Goal: a formation energy of -0.60 eV/atom, with a tolerance of 0.09 eV/atom. Candidates: 14 crystals that contain germanium. Method: PBEsol in GPAW 26.7.0, one crystal per run. For each candidate, earlier calculations have already given the volume per atom:

\begin{tabular}{lrr}
\hline
candidate & structure & volume per atom (Å³) \\
\hline
In2Cd3GeO8 & Cm & 13.480 \\
GePbB2O6 & R-3 & 11.033 \\
ZrGe & Pnma & 18.309 \\
SiGePb2 & P-4m2 & 30.422 \\
Si5Ge6Sn & P-4m2 & 22.491 \\
YTaSiGe & Pmc2\_1 & 17.953 \\
Ti2SiGe & Pmmm & 14.880 \\
Si3Ge & P3m1 & 20.742 \\
Ge8TeSe2S5 & Cm & 21.392 \\
SiGeSn & C2/m & 25.283 \\
Si7Ge5 & P3m1 & 21.201 \\
ZrTi3Si2Ge2 & Pm & 15.818 \\
ZrTiGe2O6 & P4/mmm & 12.442 \\
Si2GeSnC2 & Imm2 & 14.746 \\
\hline
\end{tabular}

The choice rests on earlier results for crystals that contain germanium. There, the formation energy is mostly higher where the volume per atom is larger.

1. The first candidate is Si3Ge. Its formation energy comes out as 0.02 eV/atom.
2. Above target, so ZrTi3Si2Ge2 is chosen for its smaller volume per atom of 15.818 Å³. It yields -0.78 eV/atom.
3. The last two points suggest, on a straight line, a volume per atom of about 16.926 Å³. With 17.953 Å³, YTaSiGe is the closest remaining choice, giving -0.55 eV/atom.

YTaSiGe meets the target with -0.55 eV/atom, after three runs.